Using VASP with G0W0@r2SCAN, I determine which of 15 crystals that contain oxygen has a minimum direct gap of 6.4 eV, to within 0.2 eV, by calculating one candidate after another. The geometries had been relaxed with HSE06 before I ran these calculations. The candidates and their known mean atomic masses:

\begin{tabular}{lrr}
\hline
candidate & structure & mean atomic mass (u) \\
\hline
BaZrAl2O6 & R32 & 38 \\
ZrO2 & P2\_1/c & 41 \\
BaCu2O2 & I4\_1/amd & 59 \\
InCuSi2O6 & R3 & 33 \\
CaCu2O2 & I4\_1/amd & 40 \\
Ba3ZnP2O & P4/mmm & 79 \\
Li8SiSnO8 & Amm2 & 18 \\
Cd2SnO4 & Pbam & 58 \\
RbReO4 & I4\_1/a & 56 \\
Sc3Ga3WO12 & R3 & 38 \\
LaAlAu2O4 & C2/m & 78 \\
ScInO3 & Pmn2\_1 & 42 \\
SnO2 & Pa-3 & 50 \\
Ta3NbO10 & Cm & 57 \\
TiSnO4 & I-4m2 & 38 \\
\hline
\end{tabular}

Earlier results for crystals that contain oxygen show that those with a higher mean atomic mass mostly have a smaller minimum direct gap. I use this to guide the choice of the next candidate.

Run 1: CaCu2O2, with a minimum direct gap of 1.9 eV.

Too low. The next candidate has a lower mean atomic mass: Li8SiSnO8 (18 u). The result is 6.4 eV.

This crystal is the one I was looking for, so the search ends here.